Task: find which of 10 crystals of space group P4/mmm that contain ruthenium has a bulk modulus of 220 GPa, within 4 GPa. The bulk modulus is calculated for one candidate at a time with PBE in VASP 6.6.1.

Starting point: formation energy per candidate, from earlier calculations.

| candidate | formation energy (eV/atom) |
|---|---|
| TiTaRu2 | −0.53 |
| TaCu2Ru | −0.02 |
| ScHfRu2 | −0.70 |
| ZrRuSi2 | −0.40 |
| Al2NiRu | −0.69 |
| TaCoRu2 | −0.19 |
| CoRu2W | −0.02 |
| ScZrRu6C2 | −0.34 |
| NbCoRu2 | −0.15 |
| NbAlRu2 | −0.58 |

Guiding rule, from earlier results for crystals of space group P4/mmm that contain ruthenium: the formation energy and the bulk modulus mostly rise together, so a higher formation energy points to a higher bulk modulus. The search begins with ScZrRu6C2, for which the result is 250 GPa. Above target. The next candidate, TiTaRu2, has a lower formation energy of −0.53 eV/atom and returns 231 GPa. Fitting a straight line to the last two results gives a formation energy near −0.64 eV/atom. Al2NiRu, with −0.69 eV/atom, is closest among those left and returns 177 GPa. Linear estimate from the last two points: formation energy about −0.56 eV/atom. The closest remaining candidate is NbAlRu2, at −0.58 eV/atom, which yields 222 GPa. The value agrees with 220 GPa within tolerance, which identifies this crystal as the one being searched for.